Finding a target substitution energy among tellurium-doped crystals

Which of 9 tellurium-doped crystals has a substitution energy of 0.5 eV, within 0.1 eV? The substitution energy is calculated for one candidate at a time, with PET-OMat-S in UPET 0.3.1.

Below is the change in volume per atom of each candidate, taken from earlier calculations.

| candidate | crystal structure | defect | change in volume (%) |
|---|---|---|---|
| CdGeAs2 | I-42d | Te-doped, cell of 32 atoms | 2.03 |
| MgSe | zinc blende | Te-doped, cell of 54 atoms | 1.29 |
| Ga4CdSb4Se | R3m | Te-doped, cell of 30 atoms | 0.91 |
| Nb3Se4 | P6_3/m | Te-doped, cell of 42 atoms | 1.36 |
| Sn2SeS3 | Ima2 | Te-doped, cell of 24 atoms | 1.71 |
| In4PN3 | P-43m | Te-doped, cell of 32 atoms | 2.54 |
| CdSe | rock salt | Te-doped, cell of 54 atoms | 0.79 |
| NaCl | Immm | Te-doped, +0.75% biaxial strain in the (110) plane, cell of 32 atoms | 2.86 |
| Bi4SeS | P-3m1 | Te-doped, cell of 36 atoms | 0.96 |

Earlier results for tellurium-doped crystals show a trend. Those with a larger change in volume per atom mostly have a higher substitution energy. This guides the choice.

First up: Te-doped NaCl, with a substitution energy of 4.0 eV. Above target, so the search turns to a smaller change in volume per atom. Te-doped MgSe has 1.29 % and gives 3.8 eV. That is too high. So a crystal with a smaller change in volume per atom comes next: Te-doped CdSe, whose change in volume per atom is 0.79 %. It gives 0.5 eV. Close enough. This is the crystal with a result near 0.5 eV, and no more candidates are needed.